Using SevenNet-l3i5 in SevenNet 0.13.0, I searched for the strain along [100] under uniaxial stress at which Si3Ge (Cm) has a volume per atom of 21.213 Å³, with a tolerance of 0.010 Å³. For this part of the report, the only settings that could be modelled were -0.5, 0, +0.5 and +1 %.

At 0 %, the first calculation gives 21.184 Å³. It is known that stretching a crystal usually gives it more volume. As the result up to this point was too low, this pointed towards +0.5 %, which gave 21.233 Å³. None of the available settings met the tolerance. The target, 21.213 Å³, lies between the results for 0 % and +0.5 %, two neighbouring settings, and +0.5 % comes closest with 21.233 Å³. Drawing a straight line between the two results gives an estimate of about +0.30 % for the target.